Screening crystals of space group Pm by mean nearest-neighbour distance

We calculate the mean nearest-neighbour distance of 16 crystals of space group Pm one after another, with PBE+D3(BJ) in GPAW, until one lands within 0.0100 Å of 2.6086 Å. Already known for each candidate is the mean atomic mass, listed here:

```
candidate       mean atomic mass (u)
NbMo3Te3Se2S3                     85
Nb4Te3Se2S3                       84
Sb4TeSe3S2                        92
W3MoTe2Se4S2                     107
NbBiSe2S2                         87
Ti2Br3Cl3                         55
Al5Ga3Te3Se3S2                    64
In8Te2Se3S3                       94
CdHgBr2Cl2                        91
ZrHfSe2S2                         82
VPtSe3S                           86
AlGaIn2Te2Se2                     92
GaInTeSe                          98
TiPtTe2Se2                       109
ZrPtTe2Se2                       117
Li2Mo6P3Cl3                       56
```

The choice follows a trend seen in earlier results for crystals of space group Pm. Those with a higher mean atomic mass mostly have a larger mean nearest-neighbour distance. The search begins with TiPtTe2Se2, whose mean nearest-neighbour distance is 2.5782 Å. The result falls short of the target. We move to a higher mean atomic mass and pick ZrPtTe2Se2 (117 u), which gives 2.6130 Å. This crystal is the one the search looks for, and the search ends after two runs.